The aim of this numerical experiment is to find, among 10 crystals that contain hafnium, one whose density is 9.7 g/cm³ within 0.3 g/cm³. The density is calculated with PET-OMAD-S in UPET, one candidate at a time.

The table below gives the known mean atomic mass of all candidates.

```
candidate,structure,mean atomic mass (u)
Zr2HfTiO8,C222,44.7
HfTa3C4,Pm-3m,96.2
HfSi5Ge6,P-4m2,62.9
HfTiC2,P4/nmm,62.6
HfNb4C3,P6_3/mmc,73.3
HfWCN,P31m,97.1
Hf2Ti2CN,Pm,79.8
BaSrHf2O6,Pmm2,67.8
Hf2SiGeO8,I-4m2,48.8
HfTiSi2O8,Immm,34.2
```

In earlier results for crystals that contain hafnium, those with a higher mean atomic mass have mostly shown a higher density too, and the selection of candidates relies on this. The search starts with HfNb4C3, whose density is calculated to be 9.0 g/cm³. Because the last result is too low, we move to Hf2Ti2CN, whose mean atomic mass of 79.8 u is higher. The calculation yields 9.5 g/cm³. Since the value falls inside the tolerance, the search ends here with this crystal as the one sought.